Tuning the change in volume per atom of ZrHfO4 (P-4m2) through the pressure

At which pressure does the change in volume per atom of ZrHfO4 (P-4m2) reach -2.0 %, within 0.2 %? We answer this with a series of PBEsol calculations in VASP 6.6.1. Only the settings 4, 8, 12 and 16 GPa were available for the calculations, and any answer must be drawn from them.

A first calculation at 16 GPa gives -6.6 %. With the first run at a limit of the range and its value too low, the search could move in one direction only. It turned next to 12 GPa, and the result was -5.2 %. From the last two runs, a linear estimate puts the target at roughly 2.9 GPa. At 4 GPa, the closest setting available, the result is -1.9 %. The value is therefore acceptable, and the search concludes after three runs in total.